The search described below seeks the biaxial strain in the (0001) plane at which ZnCdTeSe (P3m1) has a band gap of 0.46 eV, within 0.01 eV, with every run done with HSE06 in PySCF 2.15.1. The crystal structures used here had been relaxed beforehand with PBEsol. Runs are available at -1, -0.5, 0, +0.5 and +1 % and at no other settings, which means the setting in question can only be one of these.

Starting at -0.5 %, the calculation gives 0.44 eV. This is too low, and since one run alone does not show which way to go, a second run is made at -1 %, giving 0.42 eV.

A straight line through the last two runs reaches the target at about 0.00 %, so the nearest available setting, 0 %, is taken next and gives 0.47 eV. This satisfies the tolerance, and the search is complete.